The question was at which pressure the volume per atom of Ca (fcc) comes to 37.70 Å³, within 0.30 Å³. I answered it by calculations with PBEsol in VASP. Runs are possible only at the following settings: 0, 1, 2 and 4 GPa.

The calculation at 0 GPa, the first of the series, gave 40.56 Å³. With the result too high, I relied on the fact that pressure lowers the volume per atom. That points towards 1 GPa, which gave 38.53 Å³. This was a step in the right direction but not a sufficient one, so I went on to 2 GPa. It gave 36.85 Å³. No setting meets the requirement. The target of 37.70 Å³ lies between the results for 1 GPa and 2 GPa, which are neighbouring settings, but neither result is within the tolerance. The closer of the two is 1 GPa, with 38.53 Å³. A straight line between the two results reaches 37.70 Å³ at about 1.5 GPa.

The runs described above are listed below in the order in which they were made.

| pressure (GPa) | volume per atom (Å³) |
|---|---|
| 0 | 40.56 |
| 1 | 38.53 |
| 2 | 36.85 |